Which of the 9 crystals that contain zinc has a maximum zone-centre phonon frequency without LO shift of 285.2 cm⁻¹, within 10.0 cm⁻¹? To answer this, candidates were calculated one after another with SevenNet-l3i5 in SevenNet.

The table below gives the volume per atom of every candidate as known from previous calculations.

\begin{tabular}{lrr}
\hline
candidate & structure & volume per atom (Å³) \\
\hline
Ca5Zn2O7 & C2/m & 13.008 \\
ZnO & rock salt & 10.204 \\
Mg5Zn2O7 & I4/mmm & 9.816 \\
Zn2Ge2C3 & R3m & 12.505 \\
Mg5Zn2O7 & Immm & 9.811 \\
Mg3Zn2S5 & I4/mmm & 17.494 \\
ZnS & zinc blende & 20.238 \\
Zn2HgO3 & Cm & 14.267 \\
ZnCd5SeS5 & P2 & 25.672 \\
\hline
\end{tabular}

Among crystals that contain zinc, earlier results show that a larger volume per atom generally goes with a lower maximum zone-centre phonon frequency without LO shift. This trend guided the choice of candidates.

1. Mg5Zn2O7 (I4/mmm) was calculated first, with a maximum zone-centre phonon frequency without LO shift of 550.9 cm⁻¹.
2. To lower the value, a candidate with a larger volume per atom was selected. Mg3Zn2S5, with 17.494 Å³, gave 283.8 cm⁻¹.

As the value lies within the tolerance, this is the crystal sought, found after two runs.